At which pressure does the minimum direct gap of Ga3InO6 (Cm) come to 3.485 eV, within 0.020 eV? This is determined by calculations with HSE06@PBE in GPAW. Prior to these calculations, all structures had been relaxed with PBE. The available settings are limited to 0, 2.5, 5 and 7.5 GPa, and no runs are possible in between.

A first run at 0 GPa gives a value of 3.340 eV.

Setting 5 GPa was chosen next. The first run, at the end of the available range, had given a value below the target, which leaves only settings on one side. The run with 5 GPa gives 3.597 eV.

A straight line through the last two runs reaches the target at about 2.8 GPa. The nearest available setting, 2.5 GPa, gives 3.473 eV.

This agrees with the target within tolerance, which ends the search.